**Dependence of the uniaxial stress of Ni2SiGe (P2_1/m) on strain along [010] under uniaxial stress**

Calculations with PBE, carried out in VASP, are used to find the strain along [010] under uniaxial stress that brings the uniaxial stress of Ni2SiGe (P2_1/m) to 1.5 GPa, within 0.2 GPa. Of all possible settings, only -2, -1, +1 and +2 % are covered by calculations.

The first run, at +2 %, gives 1.8 GPa. So far the result is too high, and more stretching needs more tensile stress. The search therefore moves to +1 %, which gives 1.0 GPa. The target of 1.5 GPa lies between the results for the neighbouring settings +1 % and +2 %, but neither result is within the tolerance. The closest is +2 %, with 1.8 GPa. A straight line between the two results reaches the target at about +1.6 %.